# A crystal with a given band gap among crystals of four elements

Calculations with LDA (VWN) in FLEUR are run on 8 crystals of four elements, one after the other, until one has a band gap of 1.562 eV within 0.070 eV. Relaxation of the structures was done earlier with PBE, not with the method used here. The candidates and their known mean atomic mass are listed here.

```
candidate   structure  mean atomic mass (u)
Sr2ZrTiO6      P4/mmm                 41.03
TaMoCN           P3m1                 75.73
Sc2GaInN4        Fmmm                 41.31
La2ZnP2Te       P-6m2                 88.79
Ba2HfTiO6      P4/mmm                 59.70
In2Pt10SeC       Pmmm                162.24
Sr2MnPtO6      P4/mmm                 52.13
FeRuBi2O6          R3                 67.09
```

The choice is guided by earlier results for crystals of four elements. In these, the band gap is mostly smaller where the mean atomic mass is higher. First candidate: In2Pt10SeC. Result: 0.000 eV. To bring the value up, a crystal with a lower mean atomic mass is chosen. This is TaMoCN (75.73 u), which gives 0.000 eV. The result falls short of the target. We move to Sc2GaInN4, with a lower mean atomic mass of 41.31 u, and get 1.378 eV. A linear estimate from the last two results gives a mean atomic mass of about 36.71 u. The closest remaining candidate is Sr2ZrTiO6 (41.03 u), which gives 1.714 eV. Result: none found. The search rule and the data collected place the mean atomic mass of the wanted crystal between 41.03 u and 41.31 u. Every candidate not yet tried lies outside this range. The closest value was Sr2ZrTiO6's, at 1.714 eV.